The transverse speed of sound of crystals that contain gallium and the search for a match

Calculations with SevenNet-0, run in SevenNet 0.13.0, are used here to find which of 13 crystals that contain gallium has a transverse speed of sound of 1.86 km/s, within a tolerance of 0.08 km/s, testing one candidate at a time. Earlier calculations already provide the mean nearest-neighbour distance of each candidate, as listed below.

```
candidate    structure  mean nearest-neighbour distance (Å)
Mg2GaAgS4        I-42m                                2.385
GaAs         rock salt                                2.679
Sc6GaInN8         C2/m                                2.218
Sc2GaInSe6          R3                                2.656
ScAlGaInSe6         R3                                2.592
GaIn4Sb2As3         Cm                                2.658
GaInSb2           C2/m                                2.900
CaGaAsO         P6_3mc                                2.141
Ga6P5N            C222                                2.258
GaIn2BAs4           Pm                                2.336
Y3GaO6              R3                                2.119
AlGa3InAs5        Imm2                                2.512
Al2GaInO6          R32                                1.947
```

Earlier results for crystals that contain gallium show that those with a larger mean nearest-neighbour distance mostly have a lower transverse speed of sound. This trend guides the choice among the candidates.

For CaGaAsO, tried first, the transverse speed of sound is 2.44 km/s. Too high, so we move to a larger mean nearest-neighbour distance. The choice is GaIn2BAs4, whose mean nearest-neighbour distance is 2.336 Å, and its result is 1.89 km/s. That result lies within the tolerance, which makes this crystal the one being sought. The search ends after two runs.